# Finding the share of Pb replaced by Sn that gives PbS (rock salt) its wanted Debye temperature

Calculations with PBEsol in GPAW 26.7.0 tell us at which share of Pb replaced by Sn the Debye temperature of PbS (rock salt) equals 251 K within 3 K. Only the settings 0, 25, 50, 75 and 100 % are available for a run, and the search stays within them.

We start at 100 % and obtain 286 K. The search starts at the end of the available range, but the value there is too high. As a result, every remaining candidate lies on one side, and 50 % comes next. It yields 253 K. The search ends here, since the result matches 251 K within the tolerance.